## Finding the biaxial strain in the (110) plane that gives Ni2PCl (P-4m2) a target mean nearest-neighbour distance

We ask at which biaxial strain in the (110) plane the mean nearest-neighbour distance of Ni2PCl (P-4m2) reaches 2.2124 Å, within 0.0010 Å. We answer this with PET-OMat-S calculations in UPET. Calculations are available only at -0.8, 0, +0.8 and +1.6 %.

We start at 0 %. This gives 2.2096 Å. The result to date is too low. The next step follows from the fact that stretching a crystal usually moves its atoms apart. Setting +0.8 % gives 2.2144 Å. No available setting meets the target. The neighbouring settings 0 % and +0.8 % bracket 2.2124 Å, but both miss the tolerance. +0.8 % comes closest and gives 2.2144 Å. A straight line between the two results crosses the target near +0.47 %.